Our aim is to find the biaxial strain in the (0001) plane at which CaMg2Bi2 (P-3m1) has a volume per atom of 29.85 Å³, within 0.03 Å³. To this end we carry out a series of PBEsol calculations in VASP 6.6.1. We should keep in mind that runs are possible only at -0.5, 0, +0.5 and +1 %.

Starting at 0 %, we obtain 29.48 Å³. To correct a value that is too low, we use the fact that stretching a crystal usually gives it more volume. It points to +0.5 % as the next setting, for which we find 29.68 Å³. By a linear estimate from the last two runs, the target should lie at about +0.93 %. The run at +1 %, the nearest setting available, gives 29.87 Å³. The result therefore lies close enough to the target of 29.85 Å³, and we stop after three runs.